Locating the share of W replaced by Re that gives W3MoTe8 (Pm) a chosen volume per atom

The aim is to find the share of W replaced by Re at which the volume per atom of W3MoTe8 (Pm) reaches 24.675 Å³, to within 0.020 Å³. Calculations with PBE+D3(BJ) in VASP are used for this. Runs can be performed only at 0, 33.3, 66.7 and 100 %.

The search starts at 100 %, which gives 24.328 Å³.

Because the opening run sat at an extreme of the range and fell short, the search can move in one direction only. 66.7 % is next and yields 24.435 Å³.

That moved towards the target but fell short. Going further, to 33.3 %, gives 24.599 Å³.

Moving on in the same direction to 0 % gives 24.667 Å³.

That meets the target of 24.675 Å³ within the tolerance, and the search stops after four runs.